**Density of Ga3In3As2N4 (Cm) and the biaxial strain in the (001) plane required for a given value**

The task is to find the biaxial strain in the (001) plane at which Ga3In3As2N4 (Cm) has a density of 6.03 g/cm³, to within 0.01 g/cm³. The answer is sought through PBEsol calculations in VASP. The available runs are limited to the settings 0, +1, +2 and +3 %.

A first run at 0 % gives 6.28 g/cm³.
The search has so far produced a value that is too high. Because stretching a crystal usually lowers its density, it proceeds to +2 %, where the result is 6.16 g/cm³.
Further along in the same direction, at +3 %, the result is 6.03 g/cm³.
That result lies within the tolerance, and the search is complete.